The task is to find the biaxial strain in the (001) plane that brings the band gap of K2Se (antifluorite) to 1.879 eV within 0.007 eV. I use LDA in Elk 10.4.9 for each run. The geometries come from a prior relaxation with PBEsol. I can only carry out calculations at -1.5, 0, +1.5 and +3 % and at no other setting.

A first run at 0 % yields 1.941 eV. This is too high, and one run does not tell me which way to go, so I try +1.5 %. It gives 1.882 eV. With this I have met the target of 1.879 eV after two runs.